This search goes through 12 films that contain mercury to find one with an ionisation energy of 4.9 eV within 0.1 eV. Candidates are calculated one by one using PBEsol in Quantum ESPRESSO 7.5.

We start from the band gap of each candidate, which earlier calculations provide. The table shows the values.

\begin{tabular}{lrrr}
\hline
candidate & crystal structure & film & band gap (eV) \\
\hline
HgCdTe2(110) & Pmc2\_1 & 4.0 Å & 1.3 \\
Cd2HgF6(100) & Immm & 7.7 Å & 2.0 \\
ZnBeHgTe3(010) & Cm & 6.4 Å & 1.5 \\
ScGaHgO4(11-20) & R3m & 6.7 Å & 1.7 \\
Hg3SeS2(100) & I-4m2 & 8.4 Å & 0.6 \\
BaSrHgAs2(11-20) & P3m1 & 9.2 Å & 0.8 \\
Cd2Hg2Te3Se(11-20) & P3m1 & 6.8 Å & 1.3 \\
Cd2HgTe2Se(11-20) & P3m1 & 9.0 Å & 1.0 \\
K2HgO2(100) & I4/mmm & 5.8 Å & 0.6 \\
Hg5Se2S3(11-20) & R3m & 6.4 Å & 1.0 \\
Zn3Hg2Te5(100) & I-4m2 & 8.8 Å & 0.9 \\
Mg2HgTe2Se(100) & Imm2 & 4.5 Å & 1.8 \\
\hline
\end{tabular}

Earlier results for films that contain mercury show that those with a larger band gap mostly have a higher ionisation energy. We use this to guide the choice. Our first candidate, ZnBeHgTe3(010), gives an ionisation energy of 5.2 eV. The value is above the target, so we go to a smaller band gap. HgCdTe2(110), with 1.3 eV, gives 5.2 eV. Since the result is too high, the next candidate should have a smaller band gap. We take Cd2HgTe2Se(11-20) (1.0 eV) and get 5.2 eV. We are above the target. The next crystal, Zn3Hg2Te5(100), has a smaller band gap (0.9 eV) and gives 4.9 eV. This is the crystal we were looking for, so the search stops here.